Calculations with EAM in LAMMPS 22 Jul 2025 were run to find the biaxial strain in the (001) plane that brings the volume per atom of NiCu7Ag2Pt2 (Pmmm) to 12.855 Å³, within 0.020 Å³. Only the following settings are available for the runs: -3.6, -2.4, -1.2 and 0 %.

At -2.4 %, the first run gives 12.740 Å³. It is known that stretching a crystal usually gives it more volume. As the current value is too low, the next setting is -1.2 %, and it gives 12.849 Å³. The target of 12.855 Å³ is met within the tolerance, and no further runs are needed.